Adjusting the biaxial strain in the (0001) plane to set the mean nearest-neighbour distance of TaSi4C5 (P3m1)

Using PBEsol in VASP, we look for the biaxial strain in the (0001) plane at which the mean nearest-neighbour distance of TaSi4C5 (P3m1) equals 1.924 Å to within 0.002 Å. The choice is limited to -1.5, -0.75, 0, +0.75 and +1.5 %. Runs at other settings are not possible.

Our starting point is 0 %, which gives 1.911 Å. The result so far is too low, and stretching a crystal usually moves its atoms apart. On that basis the search continues with +1.5 %, which returns 1.925 Å. This meets the target of 1.924 Å within the tolerance, so no further runs are needed.